For HfSiO4 (I4_1/amd), which pressure gives a minimum optical phonon frequency of 119 cm⁻¹? Within 3 cm⁻¹ is close enough. Calculations with PBEsol in Quantum ESPRESSO will tell. Runs are only possible at 0, 3, 6 and 12 GPa.

To begin, we take 0 GPa. This yields 135 cm⁻¹. Starting at an extreme setting gave a value that was too high. Only one direction is now open. The next run uses 6 GPa and returns 111 cm⁻¹.

From the last two runs, a linear estimate gives roughly 4.0 GPa. The closest setting we can use is 3 GPa. There the value is 124 cm⁻¹. No setting meets the target. The settings 3 GPa and 6 GPa are neighbours, and 119 cm⁻¹ falls between their results. Both miss the tolerance. The nearer is 3 GPa, with 124 cm⁻¹. Linear interpolation puts the target at roughly 4.2 GPa.